Calculations with LDA in CP2K are used to find which of 11 crystals of space group I-4m2 that contain nitrogen reaches a formation energy of −0.79 eV/atom, within 0.07 eV/atom. We go through the candidates one by one. We start from values found in earlier calculations. The following table gives the mean nearest-neighbour distance for each candidate.

\begin{tabular}{lr}
\hline
candidate & mean nearest-neighbour distance (Å) \\
\hline
AlGaPN & 2.278 \\
AlIn2Sb2N & 2.432 \\
Sc2AlN3 & 1.993 \\
Ti4CN & 2.039 \\
B3PN2 & 1.659 \\
Ti2Al3N3O4 & 1.900 \\
YSc2InN4 & 2.219 \\
Ga3AsN2 & 2.056 \\
GaIn2N3 & 2.054 \\
Sc3Ti2N3O4 & 1.954 \\
Mg4SbNCl2 & 2.397 \\
\hline
\end{tabular}

We can make use of earlier results for crystals of space group I-4m2 that contain nitrogen. In those, the mean nearest-neighbour distance and the formation energy mostly rise together, so a larger mean nearest-neighbour distance points to a higher formation energy.

The search opens with AlGaPN, whose formation energy turns out to be −0.09 eV/atom. The value is above the target. We therefore choose Ga3AsN2, which has a smaller mean nearest-neighbour distance of 2.056 Å, and obtain −0.37 eV/atom. The last two results define a straight line. It reaches the target at a mean nearest-neighbour distance of roughly 1.723 Å, so we take B3PN2, with 1.659 Å. The result is −0.80 eV/atom. That value is near enough to the target, and we stop here with this crystal.